Calculations with PBEsol in the unnamed plane-wave code determine at which biaxial strain in the (001) plane the density of NbSbO4 (Pna2_1) comes to 5.70 g/cm³ within 0.01 g/cm³. The available settings are limited to -1, -0.5, 0, +0.5 and +1 %.

At 0 %, the first calculation yields 5.74 g/cm³. We know that stretching a crystal usually lowers its density. As the present value is too high, the search continues with +0.5 % and obtains 5.69 g/cm³. The search therefore ends after two runs, since the result falls within the tolerance.